At which biaxial strain in the (100) plane does TaNbV2O8 (C2/m) reach a strain normal to the plane of -1.78 %, within 0.40 %? LDA calculations in VASP answer this. Runs are possible only at -3, -1.5, +1.5 and +3 %.

The first run, at +3 %, gives -4.11 %.
So far the value is too low, and a crystal that is stretched in a plane usually gets thinner across it. This points to +1.5 %, giving -2.03 %.
The result is close enough to -1.78 %, so the search is complete after two runs.